We search 12 crystals of space group I-4 for a band gap of 2.061 eV, within 0.100 eV, using AM05 calculations in VASP 6.6.1, one candidate after another.

From earlier calculations, the mean nearest-neighbour distance is already known for each candidate:

| candidate | mean nearest-neighbour distance (Å) |
|---|---|
| Be2SiSnN4 | 1.809 |
| AlGaAu2S4 | 2.328 |
| Ga2CdO4 | 1.897 |
| ScPS4 | 2.124 |
| BeSO4 | 1.500 |
| Zr2TiGeO8 | 1.867 |
| ZnCu2GeTe4 | 2.565 |
| ZnAgSbO4 | 1.973 |
| Ga2CdSe4 | 2.458 |
| GaInHgTe4 | 2.700 |
| YScV2O8 | 1.822 |
| YV2AlO8 | 1.803 |

In earlier results for crystals of space group I-4, crystals with a larger mean nearest-neighbour distance mostly show a smaller band gap. That is the rule used here to select candidates.

Starting with Ga2CdSe4, the result is 1.437 eV.

That is too low, so the next candidate should have a smaller mean nearest-neighbour distance: AlGaAu2S4, with 2.328 Å. It gives 0.379 eV.

Against the rule of thumb, AlGaAu2S4 takes the result further from the target. Clearly mean nearest-neighbour distance is not the only factor, and the search continues. With the value below the target, ZnAgSbO4 is chosen for its smaller mean nearest-neighbour distance of 1.973 Å. It yields 0.239 eV.

Contrary to the rule of thumb, the result for ZnAgSbO4 lies further from the target, which shows that mean nearest-neighbour distance is not all that matters. We carry on. Since the result is too low, we pick a crystal with a smaller mean nearest-neighbour distance, namely YV2AlO8 (1.803 Å), and get 2.018 eV.

Here the search ends, since this is the crystal we wanted.